The goal is a lattice parameter a of 4.092 Å for ZnCdSi (P-6m2), within 0.003 Å, by adjusting the pressure. The runs below were done with PET-MAD-S 1.6 in UPET. Of all the settings one might want, only 0, 4, 8 and 12 GPa can actually be computed.

The first run, at 0 GPa, gives 4.146 Å. Here it helps to recall that pressure usually shortens the lattice parameters. The value is currently too high, so the next run uses 4 GPa and gives 4.118 Å. A straight line through the last two runs reaches the target at about 7.7 GPa. The nearest available setting is 8 GPa, which gives 4.099 Å. The direction was right, but the step was too short. At 12 GPa the result is 4.090 Å. That falls within the tolerance around the target, which ends the search.